Which of these 12 crystals that contain hafnium has an electronic permittivity of 5.84, to within 0.09? We find out by calculating candidates one after another with PBEsol in VASP 6.6.1. The band gap for each candidate is already known from earlier calculations:

```
candidate         structure  band gap (eV)
ZrHfGe2O8             I-4m2            4.2
ZrHfO4                 Pnc2            4.4
HfTiPb2O6              I4mm            2.2
HfZnO3                  R-3            3.9
HfSnO4             P2_12_12            3.0
HfTiPb2O6              Imm2            2.3
HfSnO3                  R3m            2.6
Zr2HfTiO8               I-4            3.4
HfZnO3                  R3c            3.5
BaHf2SnO6            P4/mmm            3.1
ZrHf2TiO8               I-4            3.4
HfGeO3     cubic perovskite            1.5
```

Among crystals that contain hafnium, those with a larger band gap mostly have a lower electronic permittivity, judging by earlier results. That shapes which candidate we try.

First up is HfGeO3, with an electronic permittivity of 8.25. Too high. Next is Zr2HfTiO8, whose band gap is larger at 3.4 eV, and it gives 5.69. Since the value is too low, we try BaHf2SnO6, which has a smaller band gap of 3.1 eV. Result: 5.82. That matches the target of 5.84, and the search ends with this crystal.